Locating the biaxial strain in the (0001) plane at which ZrWSeS3 (P3m1) attains a prescribed strain normal to the plane

This section follows a search for the biaxial strain in the (0001) plane that gives ZrWSeS3 (P3m1) a strain normal to the plane of −0.908 %, within 0.080 %, the strain normal to the plane being calculated with r2SCAN+D3(BJ) in VASP. The calculations, however, can be carried out only at the settings -2.4, -1.2, +1.2 and +2.4 %, and the answer must therefore be sought among these values.

We begin at +1.2 %, where the calculation gives −0.442 %.
It is known that a crystal that is stretched in a plane usually gets thinner across it. With the current value too high, this fixes the side on which the search must continue, and the run with +2.4 % returned −0.862 %.
The value is within the tolerance, so the search stops at this point.